Selecting among crystals that contain indium by minimum optical phonon frequency

There are 14 crystals that contain indium to choose from. We look for one with a minimum optical phonon frequency of 71 cm⁻¹, within 3 cm⁻¹, calculating one candidate at a time with r2SCAN in the unnamed code. For each candidate, the volume per atom is already known from previous calculations. The table below shows these values.

| candidate | structure | volume per atom (Å³) |
|---|---|---|
| In2O3 | R-3c | 12.75 |
| GaIn5As6 | P3m1 | 27.57 |
| In3Sb2As | I-4m2 | 32.92 |
| GaIn3N4 | P3m1 | 14.53 |
| AlInIr6 | P4/mmm | 14.76 |
| Al3InAs4 | P-43m | 24.13 |
| GaIn3P4 | P3m1 | 24.38 |
| AlIn2Sb3 | Imm2 | 33.12 |
| AlIn3P4 | P-43m | 24.31 |
| In2O3 | C2/m | 13.20 |
| Er3InN | Pm-3m | 21.70 |
| AlIn2P3 | Imm2 | 23.84 |
| InNi3N | Pm-3m | 11.30 |
| InGaZnO4 | R3m | 11.64 |

Among crystals that contain indium, a larger volume per atom has in earlier results mostly gone together with a lower minimum optical phonon frequency. The search draws on this tendency.

For GaIn3P4, the first candidate, the calculation yields 47 cm⁻¹. This is too low, so a crystal with a smaller volume per atom comes next. It is Er3InN, with a volume per atom of 21.70 Å³, and it gives 97 cm⁻¹. A straight line through the last two results puts the target at a volume per atom of about 23.09 Å³. Among the remaining candidates, AlIn2P3 comes nearest with 23.84 Å³, and it gives 72 cm⁻¹. The tolerance is satisfied. The search ends with this crystal.